Calculations with HSE06 in the unnamed plane-wave code are used to identify the strain along [001] under uniaxial stress that brings the volume per atom of HfO2 (Pca2_1) to 11.07 Å³, within 0.01 Å³. Results can be obtained at -2.25, -1.5, -0.75 and 0 %, and at no other settings.

A first calculation is carried out at 0 % and returns 11.14 Å³.

The result so far is too high. The relation that stretching a crystal usually gives it more volume determines the side on which the search continues, and the calculation at −0.75 % yields 11.09 Å³.

The last step went in the right direction but not far enough. The next run is therefore made at −2.25 %, further along, and gives 10.99 Å³.

As the target falls between the results for −2.25 % and −0.75 %, the next calculation is performed at −1.5 %, an intermediate setting. It returns 11.04 Å³.

Between the neighbouring settings −1.5 % and −0.75 % the computed value passes through the target of 11.07 Å³, but neither calculation comes within the tolerance. The best available result is that of −0.75 %, at 11.09 Å³, while a linear estimate between the two places the target near −1.05 %.